The aim is a band gap of 4.187 eV for RbBr (rock salt), within 0.007 eV, and the biaxial strain in the (001) plane needed for it is determined by calculation (PBEsol, GPAW). Only the settings -1.6, -0.8, 0, +0.8 and +1.6 % are available for the runs.

A first run was made at 0 %, giving 4.229 eV. This value is too high, and from a single run the direction of the correction cannot be told, so a second run was made at −0.8 %. It gave 4.257 eV. The next run was made on the other side, at +0.8 %, because the last step had gone the wrong way. It gave 4.190 eV. The value is accepted, since it falls within the tolerance of the target. The search ends after three runs.

For reference, the runs are tabulated below in the sequence in which they were performed.

```
strain (%)  band gap (eV)
0                   4.229
−0.8                4.257
0.8                 4.190
```